## The density of InCuAg2 (P3m1) as a function of the biaxial strain in the (0001) plane

This search aims to find the biaxial strain in the (0001) plane at which InCuAg2 (P3m1) attains a density of 9.320 g/cm³, to within 0.010 g/cm³, using PET-MAD-S 1.6 calculations in UPET 0.3.1. Only the settings -1.5, -0.75, 0, +0.75 and +1.5 % were available for the calculations, and any answer must be drawn from them.

Starting at 0 %, the calculation returns 9.382 g/cm³. The value so far was too high. Because stretching a crystal usually lowers its density, the next run used +0.75 %, which gave 9.317 g/cm³. That is close enough to the target of 9.320 g/cm³, and the search is complete after two runs.